Which of 9 crystals that contain tin comes to an effective electron mass of 0.46 mₑ, within 0.02 mₑ, was determined through successive GLLB-SC calculations in GPAW, one candidate per run. The atomic positions and cell shapes had been optimized beforehand with r2SCAN+rVV10.

Values of the minimum direct gap from earlier calculations are available for all candidates and are given in the table.

| candidate | structure | minimum direct gap (eV) |
|---|---|---|
| Sn4Se3S | Pm | 1.44 |
| SnICl | Pnma | 3.89 |
| HfSn2Se3S3 | Cm | 1.53 |
| Sn2SeS | Pmc2_1 | 1.46 |
| MgSnS2 | P4/nmm | 2.10 |
| Ge2Sn2Te3Se | Pm | 0.90 |
| SnSe | Pnma | 1.45 |
| Ge3SnTeSe3 | Pm | 1.11 |
| SnO | Pmn2_1 | 3.11 |

In earlier results for crystals that contain tin, the minimum direct gap and the effective electron mass mostly rise together, and this relation guided which candidate came next.

A calculation for MgSnS2, the first candidate, yields 0.66 mₑ. As the value is above the target, Ge3SnTeSe3 is chosen next for its smaller minimum direct gap of 1.11 eV, and it gives 0.47 mₑ. This crystal is therefore the one that was sought, and the search ended there.